Adjusting biaxial strain in the (100) plane to reach a target mean nearest-neighbour distance for ScAlO3 (Cm)

The task is to find the biaxial strain in the (100) plane at which ScAlO3 (Cm) has a mean nearest-neighbour distance of 1.865 Å, to within 0.001 Å. I use PET-OMat-S+D3(BJ) in UPET for the runs. Calculations can be run at -1.5, -0.75, 0, +0.75 and +1.5 %, but not at values in between or beyond these.

At -0.75 %, the first calculation yields 1.867 Å. The value so far is too high. Since stretching a crystal usually moves its atoms apart, I moved to -1.5 %, which gave 1.864 Å. The search is complete after two runs, as the result falls within the tolerance. If I interpolate between the runs, exactly 1.865 Å corresponds to roughly -1.250 %.